### Screening crystals that contain hafnium for a target mean nearest-neighbour distance

Aim: find among 9 crystals that contain hafnium one whose mean nearest-neighbour distance is 2.6537 Å, within 0.0200 Å. Candidates are run one by one with WC in GPAW. For guidance, the known mean atomic mass of each candidate:

```
candidate              mean atomic mass (u)
ZrHfN2 (P4/mmm)                       74.43
HfZn (CsCl type)                     121.94
HfNbGe4 (F222)                        93.65
HfNiSn (half-Heusler)                118.63
HfInIrRu (F-43m)                     146.65
HfNbW4C6 (P3m1)                       89.90
HfTi4NbC6 (P3m1)                      44.58
HfTiNb2Ge8 (C222)                     82.77
HfTaC (P3m1)                         123.82
```

For crystals that contain hafnium, earlier data show a larger mean nearest-neighbour distance mostly accompanying a higher mean atomic mass. That trend informs which candidate comes next. The first candidate is HfZn, and its mean nearest-neighbour distance comes out as 2.8246 Å. As the result is above the target, the next candidate should have a lower mean atomic mass. HfNbGe4, at 93.65 u, comes out at 2.6669 Å. That matches the target of 2.6537 Å. Search closed after two runs.